We ask at which number of layers the minimum direct gap of HfS2 (CdI2 type) reaches 1.87 eV, within 0.01 eV, and answer this with calculations using PBE in FLEUR MaX-R8.1. The structures we use had previously been relaxed with a different method, PBE+D3(BJ). We restrict the runs to 1, 2, 3 and 4 layers, and no intermediate settings are computed.

The first run, at 2 layers, gives 2.00 eV. The first value is too high, but the way down is not yet clear. A run at 1 layer gives 2.05 eV. The result moves away from the target. We turn to the other side, at 3 layers, and obtain 1.91 eV. The direction is right, but the step falls short. At 4 layers, further along, we obtain 1.87 eV. This is within the tolerance of the target value, so the search ends.